**A search among films with (11-20) faces for a given ionisation energy**

The goal was to identify which of 10 films with (11-20) faces has an ionisation energy of 5.096 eV to within 0.100 eV. For this purpose, the ionisation energy was calculated with LDA in CP2K, one candidate after another. Prior to these calculations, the crystal structures were relaxed with PBEsol.

The table below lists the band gap of each candidate, as known from earlier calculations.

| candidate | crystal structure | film | band gap (eV) |
|---|---|---|---|
| VGaC2(11-20) | R3m | 9.8 Å | 0.5 |
| NaBiTe2(11-20) | R3m | 5.2 Å | 1.0 |
| NaSnN(11-20) | P6_3mc | 6.6 Å | 0.8 |
| YAlN2(11-20) | R-3m | 4.8 Å | 0.3 |
| MgZnSe2(11-20) | R3m | 12.2 Å | 1.9 |
| GaAlN2(11-20) | P3m1 | 9.4 Å | 2.3 |
| Cd5TeS4(11-20) | R3m | 8.4 Å | 1.4 |
| AlIn2Sb2As(11-20) | P3m1 | 6.6 Å | 0.2 |
| AlGaPN(11-20) | P3m1 | 7.0 Å | 1.2 |
| CdPbTe2(11-20) | R-3m | 4.4 Å | 0.9 |

The choice of candidates was guided by earlier results for films with (11-20) faces, in which a larger band gap mostly goes together with a higher ionisation energy.

1. For the first candidate, NaBiTe2(11-20), we obtain an ionisation energy of 5.492 eV.
2. This is above the target, so we turned to a crystal with a smaller band gap, namely NaSnN(11-20) (0.8 eV), which gives 3.563 eV.
3. A straight line through the last two results puts the target at a band gap of about 1.0 eV. Of the candidates left, CdPbTe2(11-20) comes nearest, with 0.9 eV. It gives 5.112 eV.

Its value matches the target of 5.096 eV within the tolerance, so this is the crystal that was sought.